Runs with PET-MAD-S 1.6 in UPET 0.3.1 search for the strain along [100] under uniaxial stress that brings the transverse strain of Al2Ru (Fddd) to -0.24 %, within 0.03 %. Runs are possible only at -2, -1, +1 and +2 %.

Run one: +1 %, giving -0.17 %.

Current value: too high. It is known that a crystal that is stretched in one direction usually shrinks across it. Accordingly, +2 % comes next and gives -0.33 %.

Between +1 % and +2 %, two neighbouring settings, the result passes -0.24 %. Neither is close enough. +1 % is nearest, with -0.17 %. By a straight line, the target would be reached at about +1.4 %.